The aim here is to find the pressure for which CdCl2 (R-3m) has a lattice parameter a of 3.8297 Å, to within 0.0070 Å. Calculations were carried out with GPAW at the PBE+D3 level. Runs are available at 0, 1.5, 3 and 6 GPa and at no other settings.

A calculation at 0 GPa gives a value of 3.8685 Å. Given that pressure usually shortens the lattice parameters, and that the value found so far is too high, the search continues at 3 GPa. The result there is 3.7971 Å. A linear estimate based on the last two points places the target near 1.6 GPa. We therefore ran at 1.5 GPa, the closest setting available, and obtained 3.8306 Å. As this falls within the tolerance, the search stops, having taken three runs in total.